A worked example: the Young's modulus of Pd (fcc) as a function of the share of Pd replaced by Ir

The task: find the share of Pd replaced by Ir at which Pd (fcc) has a Young's modulus of 424 GPa, give or take 20 GPa. Calculations with PBEsol, run in VASP, will answer it. In this tutorial, the only settings we can run are 0, 25, 50, 75 and 100 %.

Starting at 100 %, the result is 604 GPa.

Because we started at an extreme setting and the result was too high, there is only one direction left to go. Next comes 50 %, which gives 348 GPa.

Next, we draw a straight line through the last two points. It meets the target near 65 %, so we run at 75 %, the closest setting, and get 417 GPa.

We are now within the tolerance, which ends the search after three runs.